### Locating a target volume per atom for SiC (P3m1) by scanning the biaxial strain in the (0001) plane

The target is a volume per atom of 10.725 Å³ (within 0.050 Å³) for SiC (P3m1). Calculations with PBE in VASP 6.6.1 locate the required biaxial strain in the (0001) plane. Runs are available at -2.4, -1.2, 0, +1.2 and +2.4 % and at no intermediate values.

At 0 %, the initial calculation yields 10.496 Å³. The value so far is too low. Since stretching a crystal usually gives it more volume, the next run uses +1.2 % and gives 10.726 Å³. This value is within the tolerance, and the search stops here after two runs.